Selecting one of the crystals that contain selenium by its minimum direct gap

The minimum direct gap of 15 crystals that contain selenium is not yet known. One with 0.592 eV, within 0.040 eV, is wanted. They are calculated one at a time with PBE+D3(BJ) in GPAW.

Earlier calculations provide the volume per atom of every candidate. The table shows them.

| candidate | structure | volume per atom (Å³) |
|---|---|---|
| AlGaSe3 | Pmn2_1 | 25.82 |
| AuAsP2Se7 | C2 | 26.30 |
| Zn2SeS | R3m | 20.98 |
| W2SeS3 | Pmm2 | 18.01 |
| In8Te3Se3S2 | P3m1 | 30.48 |
| ZrSnSe3S | P3m1 | 24.29 |
| Hf3PtSe5S3 | P3m1 | 22.49 |
| ZnSe2 | Pa-3 | 20.39 |
| MoTeSe | Cm | 21.86 |
| WMoTe2SeS | Pmn2_1 | 21.32 |
| MgAlSe2I | P2/m | 26.70 |
| Mo4Te3Se5 | Pm | 21.38 |
| W3MoSe8 | Pmm2 | 19.77 |
| Ga4TeSe3 | Cm | 25.95 |
| Hf3SeS5 | P31m | 22.06 |

For crystals that contain selenium, earlier results link volume per atom and minimum direct gap. A larger volume per atom usually comes with a smaller minimum direct gap. The next candidate is chosen on this basis.

WMoTe2SeS goes first and gives 0.735 eV. The value is too high. So the next pick is Hf3PtSe5S3, whose volume per atom is larger, at 22.49 Å³. It gives 0.961 eV. This is a step away from the target, contrary to the rule of thumb. The volume per atom of Hf3PtSe5S3 did not predict it well. The search continues. Being too high, the result calls for a larger volume per atom. AlGaSe3, with 25.82 Å³, gives 0.568 eV. This crystal matches the target. The search ends after three runs.